**The band gap across crystals that contain lanthanum and the search for a match**

Using r2SCAN in VASP 6.6.1, we went through 10 crystals that contain lanthanum one candidate at a time, looking for one with a band gap of 3.44 eV, within 0.20 eV. We used structures that had previously been relaxed with PBE. The mean atomic mass of each candidate is already available, as the following table shows.

| candidate | mean atomic mass (u) |
|---|---|
| LaClO (P4/nmm) | 63.45 |
| LaTaO4 (P-4m2) | 63.98 |
| Cs2LaTa2O8 (P4/mmm) | 68.82 |
| LaAsS3 (P2_1/m) | 62.00 |
| CsLaNb2O7 (P4/mmm) | 51.78 |
| La2AlPtSi2 (Imm2) | 92.68 |
| LaInPdO4 (I4mm) | 60.59 |
| La2ScAlO6 (P4/mmm) | 44.58 |
| LaLuAl2O6 (R32) | 46.38 |
| La2ZnAu (P4/mmm) | 135.04 |

In earlier results for crystals that contain lanthanum, candidates with a higher mean atomic mass mostly had a smaller band gap, so we let the mean atomic mass steer the search.

First in line is LaInPdO4. Its band gap is 0.00 eV. Being below the target, this calls for a candidate with a lower mean atomic mass. La2ScAlO6, at 44.58 u, gives 3.42 eV. The result falls within the tolerance, so this is the crystal the search was after.